The target is a density of 4.13 g/cm³ for MgZnO2 (Pmn2_1), within 0.01 g/cm³, and the setting to be found is the biaxial strain in the (001) plane. All runs use PBE in SIESTA 5.4.2. Only the settings -0.8, 0, +0.8 and +1.6 % can be used for the calculations.

Starting at 0 %, the calculation gives 4.10 g/cm³.

The value so far is too low. Since stretching a crystal usually lowers its density, the next run moves to -0.8 %, which gives 4.13 g/cm³. This meets the tolerance, and no further runs are needed.